# Screening crystals that contain cadmium for a target band gap

We look among 12 crystals that contain cadmium for one with a band gap of 2.23 eV, within 0.08 eV. Each candidate is calculated separately with HSE06@PBE in GPAW. Each crystal structure was first relaxed with PBEsol, and the calculations started from these geometries.

As a guide we use the mean atomic mass, known for all candidates and listed below.

```
candidate           mean atomic mass (u)
Cd2Ag2AsPO8 (Amm2)                 48.17
ZnCdTeSe (Cm)                      96.09
Mg3Zn2CdS6 (P3m1)                  42.37
ZnCdTeSe (Pmm2)                    96.09
Zn3CdHg2Te6 (Cm)                  122.94
Cd3HgTe4 (P-43m)                  131.03
BeCd2SeS2 (Imm2)                   62.82
CdAg2SiSe4 (I-4)                   84.01
Mg3Zn2CdO6 (P1)                    34.34
ZnCd3S4 (Pm)                       66.36
Al2CdTe2Se2 (P1)                   82.79
Zn5Cd3S8 (P3m1)                    57.54
```

Previous results for crystals that contain cadmium indicate that the band gap is mostly smaller when the mean atomic mass is higher. That helps us choose among the candidates. We start with Zn5Cd3S8 and obtain 2.32 eV. The value exceeds the target, so BeCd2SeS2, with a higher mean atomic mass of 62.82 u, comes next and gives 2.56 eV. The value for BeCd2SeS2 departs from the target, contrary to the guide. The mean atomic mass is evidently not the only thing that matters, so we keep searching. Since the value exceeds the target, I took Al2CdTe2Se2, whose mean atomic mass is higher at 82.79 u. The result was 1.18 eV. A straight line through the last two results puts the target at a mean atomic mass of about 67.60 u. Of the crystals left, ZnCd3S4 comes nearest (66.36 u), and it gives 2.19 eV. We have found the crystal we were looking for, after four runs.